**Strain along [010] under uniaxial stress as a means of setting the minimum direct gap of HfO2 (Pca2_1)**

Using VASP 6.6.1 with HSE06, we determine the strain along [010] under uniaxial stress at which the minimum direct gap of HfO2 (Pca2_1) comes to 6.263 eV, allowing a tolerance of 0.007 eV. The crystal structures had been relaxed with r2SCAN before these calculations. Runs are limited to -3, -2, -1 and 0 %, and no intermediate settings are available.

The initial calculation at 0 % yields 6.298 eV. At the extreme setting used first, the value was too high. Settings on one side are therefore the only ones left, and −2 % was tried next. It gave 6.217 eV. A straight line through the last two runs reaches the target at about −0.9 %. The nearest available setting is −1 %, which gives 6.263 eV. With this, the target of 6.263 eV is met within the tolerance, and the search stops here.